At which share of In replaced by Pb does the distance to the site's neighbours of InAs (zinc blende) reach 2.759 Å, within 0.007 Å? GFN1-xTB calculations in tblite 0.8.0 answer this. Only 0, 6.25, 12.5 and 25 % are available as settings for the runs.

The first run, at 6.25 %, gives 2.698 Å. That is too low, and one run does not show which way to go, so we try 0 %. It gives 2.635 Å. A linear estimate puts the target at about 12.3 %. The closest available setting is 12.5 %, which yields 2.756 Å. We accept this result, since it falls within the tolerance around the target 2.759 Å. The search ends after three runs.

The following table collects the runs in the sequence in which they are carried out.

```
share replaced (%)	mean distance to neighbours (Å)
6.25	2.698
0	2.635
12.5	2.756
```